Of 14 crystals that contain carbon, one is sought whose density comes to 10.321 g/cm³, within 0.400 g/cm³. Each candidate is calculated in turn with PBEsol in the unnamed plane-wave code.

The table lists the known mean atomic mass of every candidate.

| candidate | structure | mean atomic mass (u) |
|---|---|---|
| HfC | R3m | 95.25 |
| Ti2CS | P6_3/mmc | 34.95 |
| HfWMoC2 | R3m | 96.46 |
| Si2SnCO8 | P3m1 | 26.24 |
| WC | wurtzite | 97.93 |
| Zr3Ta3Al2C4 | P3m1 | 76.54 |
| NbVCO | P3m1 | 42.96 |
| Nb4WC2N3 | P-6m2 | 62.15 |
| CO2 | P4_12_12 | 14.67 |
| Zr3Mo3C2N4 | P-3m1 | 53.46 |
| TiTaWC | P-6m2 | 106.17 |
| HfWCN | P3m1 | 97.09 |
| EuC6 | P6_3/mmc | 32.00 |
| HfNbC2 | P-6m2 | 73.85 |

For crystals that contain carbon, earlier results link a higher mean atomic mass to a higher density in most cases. The choice of the next candidate follows this trend.

The search starts with HfWCN, which gives 14.645 g/cm³.

Since the value lies above the target, Nb4WC2N3 is chosen next for its lower mean atomic mass of 62.15 u. It yields 9.656 g/cm³.

A straight line through the two latest results gives about 66.81 u for the mean atomic mass. The nearest candidate left, HfNbC2 at 73.85 u, gives 10.192 g/cm³.

This is the crystal that was looked for, and the search stops here.